**Volume per atom of MgHf2O5 (Cmcm) as a function of biaxial strain in the (010) plane**

This section determines, by PBEsol calculations in VASP, the biaxial strain in the (010) plane for which the volume per atom of MgHf2O5 (Cmcm) is 13.07 Å³, within 0.02 Å³. Calculations can be carried out only at the following settings: -1, -0.5, 0, +0.5 and +1 %.

Starting at -0.5 %, the calculation gives 12.99 Å³. At this stage the result was too low. It is known that stretching a crystal usually gives it more volume. Accordingly, the search moved to 0 %, where the calculated value was 13.06 Å³. This result lies within the tolerance, and the search ended.